# A scan over the biaxial strain in the (111) plane to reach a wanted strain normal to the plane for CaTi4Cu3O12 (Im-3)

The question here is at which biaxial strain in the (111) plane the strain normal to the plane of CaTi4Cu3O12 (Im-3) reaches 0.63 %, within 0.10 %. We answer it with PET-OMat-S calculations in UPET 0.3.1. Runs can be done at -1.5, -0.75, +0.75 and +1.5 %, but not at any setting in between or beyond.

The search begins at +1.5 %, with a result of −1.22 %. So far the value is too low. Since a crystal that is stretched in a plane usually gets thinner across it, the next setting to try is +0.75 %, which gives −0.62 %.

From a straight line through the two latest results, the target should be reached at about −0.81 %. Running at −0.75 %, the nearest option, gives 0.64 %. That meets the target of 0.63 %. The search is complete after three runs.